Using MACE-MPA-0 in MACE, we looked for the biaxial strain in the (001) plane at which the volume per atom of NbFePb2O6 (P4/mmm) comes to 13.481 Å³, allowing a deviation of 0.020 Å³. Calculations are available only at -1.6, -0.8, 0, +0.8 and +1.6 %, so the answer is limited to these settings.

The first run, at 0 %, gives 13.372 Å³. So far the result is too low. Because stretching a crystal usually gives it more volume, the search continued with +1.6 % and obtained 13.610 Å³.

The last two runs, joined by a straight line, suggest roughly +0.73 %, and the nearest setting we could use, +0.8 %, yields 13.489 Å³. This is within the tolerance, which ends the search after three runs.

For reference, the runs just described are summarised below in the order in which they were performed.

```
strain (%)  volume per atom (Å³)
0                         13.372
1.6                       13.610
0.8                       13.489
```